# Locating the wanted Young's modulus among crystals of 5 elements

Which of 15 crystals of 5 elements has a Young's modulus of 207.9 GPa, within 9.0 GPa? Candidates are calculated one at a time with SevenNet-0 in SevenNet 0.13.0. The table lists the formation energy for each candidate, taken from earlier calculations.

| candidate | structure | formation energy (eV/atom) |
|---|---|---|
| Li4CuAgAu2O4 | Fmm2 | -1.065 |
| Zr2Sn2Te3SeS4 | Cm | -0.809 |
| CuAgHgSnSe4 | Ama2 | -0.238 |
| YScTaNbO8 | P2 | -3.167 |
| Li2MgSnSe3S | Pc | -0.980 |
| ThYNi4B4C2 | Cmmm | -0.538 |
| Mg3ZnCd2Se3S3 | P31m | -1.010 |
| CoNiPd2Si2Ge2 | Pm | -0.406 |
| BaSrHfTiO6 | Pmmm | -3.270 |
| Lu3ScAl2Ga2O12 | R3 | -3.024 |
| Y2Al2GaInN6 | P1 | -1.021 |
| SrLi2MgP2O8 | P-3 | -2.666 |
| MgZnSiGeO6 | R3 | -2.154 |
| Y4NbBi2SbSe14 | C2/m | -0.957 |
| HfSiGeSnO8 | P2 | -2.270 |

Among crystals of 5 elements, earlier results show that a higher formation energy mostly goes with a lower Young's modulus. This guides the choice of candidates.

The first candidate is CoNiPd2Si2Ge2, with a Young's modulus of 80.0 GPa.

Next, with a lower formation energy: MgZnSiGeO6 (-2.154 eV/atom), giving 188.5 GPa.

A straight line through the last two results puts the target at a formation energy of about -2.467 eV/atom. Of the remaining candidates, HfSiGeSnO8 comes nearest (-2.270 eV/atom) and gives 237.9 GPa.

After three runs, the search stops with no crystal found. The results and the guiding rule place the required formation energy between -2.270 eV/atom and -2.154 eV/atom. None of the remaining candidates lies there, and the nearest value obtained is 188.5 GPa, for MgZnSiGeO6.